At what pressure does the mean nearest-neighbour distance of TiTaW2N4 (P3m1) come to 1.9506 Å, to within 0.0006 Å? I looked for it with PBE, run in VASP 6.6.1. Any run would have to use one of 0, 1.5, 3, 4.5 and 6 GPa.

I started at 0 GPa. That gives 1.9618 Å. Right now the value is too high. Since pressure usually brings the atoms closer together, I moved to 1.5 GPa. The value there is 1.9587 Å.

Drawing a straight line through the last two points puts the target near 5.4 GPa. The nearest setting I can use is 6 GPa. It gives 1.9494 Å. The target is bracketed by 1.5 GPa and 6 GPa. A run at 4.5 GPa, between the two, gives 1.9524 Å. No setting meets the tolerance. 4.5 GPa and 6 GPa are neighbours, and the target of 1.9506 Å falls between their results. Both miss it by too much. The nearest is 6 GPa at 1.9494 Å. Interpolating linearly, the target would be reached near 5.4 GPa.